The minimum direct gap of LiSbTe2 (R-3m) as a function of biaxial strain in the (0001) plane

We searched for the biaxial strain in the (0001) plane that brought the minimum direct gap of LiSbTe2 (R-3m) to 0.78 eV, to within 0.01 eV, using PBE calculations in Quantum ESPRESSO 7.5. Only a fixed set of settings was available for the simulations: -3, -2, -1 and 0 %.

A first calculation at -3 % yielded 0.97 eV. An extreme setting opened the search and produced a value above the target. The next step therefore went the only way left, to -2 %, where the result was 0.90 eV. According to a linear estimate from the last two points, the target lay at about -0.3 %. The run at 0 %, the nearest setting, gave 0.78 eV. This matched 0.78 eV closely enough, and the search was complete.